Films with (111) faces screened by work function

The aim was to find which of 9 films with (111) faces had a work function of 4.69 eV, within 0.01 eV. The work function was calculated with RPBE in GPAW 26.7.0, one candidate at a time. Values of the mean nearest-neighbour distance, taken from earlier calculations, were available for all candidates and are listed below.

| candidate | crystal structure | film | mean nearest-neighbour distance (Å) |
|---|---|---|---|
| Rh(111) | – | 11 Å, Rh at the surface | 2.675 |
| Au2Rh3(111) | – | 11 Å, Au at the surface | 2.675 |
| Ir(111) | – | 11 Å, Ir at the surface | 2.707 |
| Co(111) | fcc | 18.3 Å | 2.489 |
| Ir3Ru2(111) | – | 11 Å, Ru at the surface | 2.666 |
| Rh2Ir3(111) | – | 11 Å, Rh at the surface | 2.707 |
| Ni2Rh3(111) | – | 11 Å, Ni at the surface | 2.607 |
| Cu2Rh3(111) | – | 11 Å, Cu at the surface | 2.671 |
| Pd2Ir3(111) | – | 11 Å, Pd at the surface | 2.705 |

Earlier results for films with (111) faces had shown that those with a larger mean nearest-neighbour distance mostly had a larger work function. This guided the choice of candidates.

The search started with Pd2Ir3(111), for which the result was 4.87 eV.

A result that high called for a smaller mean nearest-neighbour distance. The next candidate, Ir3Ru2(111), with a mean nearest-neighbour distance of 2.666 Å, gave 4.95 eV.

Ir3Ru2(111) did not follow the expected trend. Its result lay further from the target, showing that more than the mean nearest-neighbour distance mattered, and the search continued from there. Since the value was above the target, the search moved to a smaller mean nearest-neighbour distance with Ni2Rh3(111), at 2.607 Å, which gave 4.68 eV.

The result matched the target of 4.69 eV within the tolerance, so this crystal was the one sought.